## Searching over the biaxial strain in the (0001) plane for a target mean nearest-neighbour distance in LaMg2TaO6 (R-3)

For LaMg2TaO6 (R-3), which biaxial strain in the (0001) plane gives a mean nearest-neighbour distance of 2.053 Å, to within 0.002 Å? Calculations with PBEsol, run in VASP, will tell us. Calculations are possible at -2, -1, 0, +1 and +2 %, but not at any setting in between.

The first calculation is made at 0 % and gives 2.044 Å.

Our value is too low. It is known that stretching a crystal usually moves its atoms apart, so the search continues with +1 %. This gives 2.052 Å.

This result is close enough to the target, so no further runs are needed.